Runs with PBEsol in VASP are used to find the strain along [0001] under uniaxial stress at which Si3N4 (P6_3/m) reaches a volume per atom of 10.54 Å³. A deviation of up to 0.01 Å³ is accepted. Calculations can be done for -1, 0, +1 and +2 % and for no other setting.

At 0 %, the first run yields 10.48 Å³.

The current value is too low. The next setting follows from physics, because stretching a crystal usually gives it more volume. We choose +1 %. It yields 10.54 Å³. This is close enough to the target of 10.54 Å³. The search is complete.